Among 10 crystals that contain gallium, one is wanted with a minimum direct gap of 2.936 eV, give or take 0.090 eV. The minimum direct gap comes from r2SCAN+rVV10 calculations in VASP 6.6.1, run for one candidate at a time. All calculations start from structures that had already been relaxed with PBEsol.

The mean atomic mass of each candidate is already known and listed below.

| candidate | structure | mean atomic mass (u) |
|---|---|---|
| Ga4SbAs2P | Pmm2 | 73 |
| Al5GaAs6 | Pm | 55 |
| TaGaPb2N4 | P4mm | 90 |
| Li2AlGaO4 | C2/m | 22 |
| ScGa3O6 | P-3m1 | 35 |
| YGaCu2S4 | I-4 | 52 |
| AlGaIn2S6 | R3 | 52 |
| GaAlSb2 | R3m | 85 |
| Al6GaInN8 | Pm | 29 |
| NbGaO4 | I-4m2 | 38 |

The choice here is guided by earlier results for crystals that contain gallium, where a higher mean atomic mass has mostly come with a smaller minimum direct gap.

Starting with GaAlSb2, the calculation gives 0.655 eV. That is too low, so the next candidate has a lower mean atomic mass: AlGaIn2S6, with 52 u. It gives 1.799 eV. That is below the target. Next comes NbGaO4, with a lower mean atomic mass of 38 u, and it gives 2.500 eV. From a straight line through the last two points, the target corresponds to a mean atomic mass of roughly 29 u. Among the remaining crystals, Al6GaInN8 with 29 u comes closest. It gives 2.962 eV. The result falls within the tolerance, so this crystal is the answer and no more candidates need checking.